Here I determine the strain along [010] under uniaxial stress at which SiGe7 (Amm2) reaches a volume per atom of 23.643 Å³, within 0.020 Å³, by calculation with PBE in GPAW. Runs are only possible at -1, 0, +1 and +2 %.

My first calculation is at 0 %, and the result is 23.491 Å³.

With the value too low, I use the fact that stretching a crystal usually gives it more volume and pick +1 % next. This gives 23.639 Å³.

That is close enough to the target of 23.643 Å³, and I stop.